The question here is at which thickness of a film with (110) faces the band gap of AlSb (zinc blende) reaches 0.86 eV, within 0.04 eV. Calculations with r2SCAN in VASP 6.6.1 answer it. Before these calculations, the structures were relaxed with LDA, which is a different method from the one used for the values here. Since the calculations can only be done at 6.5, 10.8, 15.2 and 19.5 Å, the question really comes down to which of these settings gets closest.

Starting at 15.2 Å, the value is 0.73 eV.

That is too low, and one run alone does not tell which way to go, so the second run is at 10.8 Å. It gives 0.71 eV.

Moving this way made things worse. Going back to the other side, at 19.5 Å, gives 0.84 eV.

That is close enough to 0.86 eV, so no further runs were needed.